Finding the share of Pb replaced by Sn that gives PbSe (rock salt) a chosen lattice parameter a

Using r2SCAN in VASP, we look for the share of Pb replaced by Sn that brings the lattice parameter a of PbSe (rock salt) to 6.18 Å, within 0.01 Å. The runs can only be made at the following settings: 0, 25, 50, 75 and 100 %.

The search begins with a run at 75 %, which gives 6.06 Å. This is too low, and a single run does not show which way to go. So a second run is made at 25 %. It gives 6.14 Å.

Since the last step fell short of the target, we go on to 0 %. The result is 6.18 Å. This meets the tolerance, and the search finishes.